The aim is to locate the biaxial strain in the (001) plane for which the mean nearest-neighbour distance of CuGe2N3 (Cmc2_1) comes to 1.8741 Å within 0.0010 Å, using PBE in Quantum ESPRESSO. Keep in mind that the available settings are limited to -2.4, -1.6, -0.8 and 0 %.

The first run, at 0 %, gives 1.8875 Å.

Because stretching a crystal usually moves its atoms apart, a result that is too high points toward −1.6 %. Running that setting gives 1.8763 Å.

Since the value moved the right way but fell short, −2.4 % comes next and gives 1.8704 Å.

Since −2.4 % and −1.6 % are neighbours and their results fall on either side of 1.8741 Å, there is no setting left between them to try. Neither is within the tolerance, so the best we can report is −1.6 % with 1.8763 Å, along with a linear estimate of about −1.90 % for where the target would be reached.

To keep track of everything, I have put all the runs in one table, in the order they were done.

| strain (%) | mean nearest-neighbour distance (Å) |
|---|---|
| 0 | 1.8875 |
| −1.6 | 1.8763 |
| −2.4 | 1.8704 |